One candidate at a time, r2SCAN runs in VASP look for a crystal among 8 films with (101) faces with a minimum direct gap of 2.2 eV, within 0.1 eV. Earlier calculations give the mean nearest-neighbour distance of each candidate:

\begin{tabular}{lrrr}
\hline
candidate & crystal structure & film & mean nearest-neighbour distance (Å) \\
\hline
MgF2(101) & rutile & 10.3 Å & 1.943 \\
TeO2(101) & P4\_12\_12 & 12.2 Å & 1.885 \\
Na4SeS(101) & P4/mmm & 7.7 Å & 2.817 \\
ZrGeO4(101) & I4\_1/a & 13.3 Å & 1.824 \\
Cu2HgI4(101) & I-42m & 16.2 Å & 2.601 \\
GeO2(101) & rutile & 4.8 Å & 1.738 \\
Bi2SeO2(101) & I4/mmm & 3.7 Å & 2.275 \\
BaRu2As2(101) & I4/mmm & 3.9 Å & 2.589 \\
\hline
\end{tabular}

Earlier results for films with (101) faces show that a larger mean nearest-neighbour distance mostly goes with a smaller minimum direct gap, which guides the choice.

The first candidate, Cu2HgI4(101), gives 1.1 eV. To go up, the next choice is Bi2SeO2(101), whose mean nearest-neighbour distance of 2.275 Å is smaller. It gives 2.2 eV. With this result the search has found its crystal, after two runs.